### Finding the biaxial strain in the (001) plane that gives BPO4 (I-4) a prescribed volume per atom

Calculations with PBEsol in Quantum ESPRESSO are used to determine the biaxial strain in the (001) plane at which the volume per atom of BPO4 (I-4) equals 10.81 Å³, within 0.01 Å³. The settings at which a calculation may be performed are restricted to 0, +0.5, +1 and +1.5 %.

A first run is made at 0 %, and a value of 10.65 Å³ is obtained. The next setting is fixed by the observation that stretching a crystal usually gives it more volume. As the present value is too low, the run is made at +1 %. It gives 10.81 Å³. This value is accepted, as it lies within the tolerance of the target.